## Which value of the biaxial strain in the (001) plane gives TiV2WN4 (Pmm2) the wanted density

The aim was a density of 8.541 g/cm³ for TiV2WN4 (Pmm2), within 0.020 g/cm³, by varying the biaxial strain in the (001) plane. Calculations used PBE in VASP. Only -1.6, -0.8, 0, +0.8 and +1.6 % are available as settings for the runs.

The first run, at -1.6 %, gives 8.860 g/cm³.

The current result is too high. Because stretching a crystal usually lowers its density, the search moved to 0 %, which gave 8.650 g/cm³.

A straight line through the last two runs reaches the target at about +0.83 %. The nearest available setting is +0.8 %, which gives 8.547 g/cm³.

The target was 8.541 g/cm³, and this result is within the tolerance. The search ended after three runs.